### Finding the strain along [110] under uniaxial stress at which AlPtMo6 (Pm-3) reaches a target uniaxial stress

Using UPET with PET-OMat-S, we search for the strain along [110] under uniaxial stress that gives AlPtMo6 (Pm-3) a uniaxial stress of −6.45 GPa, accepting any result within 0.60 GPa of this value. Within the present set of calculations, the setting can take only the values -3, -1.5, +1.5 and +3 %, and values in between are not accessible.

The first run, at +3 %, gives 6.15 GPa.

As the current result is too high and more stretching needs more tensile stress, the search continues on the side this indicates, with −1.5 %. That run gives −3.19 GPa.

A linear estimate based on the two latest runs puts the target near −3.1 %. Running at −3 %, the nearest available setting, we obtain −6.67 GPa.

Since this falls inside the tolerance, the search ends, after three runs in total.